Calculations with optB88-vdW, carried out in VASP 6.6.1, were used to determine the strain along [0001] under uniaxial stress at which the basal-plane product of resistivity and mean free path of Be (hcp) equals 20.2 ×10⁻¹⁶ Ω m² within 0.2 ×10⁻¹⁶ Ω m². Calculations are available only at the following settings: -2.4, -1.2, 0, +1.2 and +2.4 %.

The search begins at 0 %, where the result is 17.7 ×10⁻¹⁶ Ω m². Being too low, the result calls for a second run. With no direction known from one run, +1.2 % is chosen, giving 18.8 ×10⁻¹⁶ Ω m². A linear estimate from the last two results places the target near +2.7 %. The closest setting, +2.4 %, gives 20.2 ×10⁻¹⁶ Ω m². This value lies within the tolerance of the target, and the search stops after three runs.

For reference, every run described above is collected in the table below, in chronological order.

| strain (%) | basal-plane product of resistivity and mean free path (×10⁻¹⁶ Ω m²) |
|---|---|
| 0 | 17.7 |
| 1.2 | 18.8 |
| 2.4 | 20.2 |